Biaxial strain in the (110) plane as a control on the in-plane stress of InP (zinc blende)

This search looks for the biaxial strain in the (110) plane that brings the in-plane stress of InP (zinc blende) to -1.1 GPa within 0.3 GPa. All runs use PBEsol in VASP 6.6.1. The available settings were limited to -2, -1, +1 and +2 %.

The search begins at +2 %, with a result of 2.5 GPa. The value so far is too high. Since more stretching needs more tensile stress, the next setting is +1 %, which gives 1.3 GPa.

Linear estimation from the last two runs gives about -1.0 %. At -1 %, the closest setting available, the result is -1.3 GPa. This is within the tolerance, and the search ends after three runs.